### Looking for the biaxial strain in the (010) plane that gives Sc2GaInCd2O8 (C2/m) the wanted density

This search looks for the biaxial strain in the (010) plane that brings the density of Sc2GaInCd2O8 (C2/m) to 5.769 g/cm³ (tolerance 0.010 g/cm³). Calculations use PET-OMat-S in UPET 0.3.1. The available settings are limited to -3, -2, -1 and 0 %, and the answer must be sought among these.

Starting point -2 %, result 5.710 g/cm³.

The value so far is too low. Since stretching a crystal usually lowers its density, the next run uses -3 %, which gives 5.772 g/cm³.

That is within the tolerance, so the search stops here after two runs.

Interpolated between runs, exactly 5.769 g/cm³ would come at roughly -2.95 %.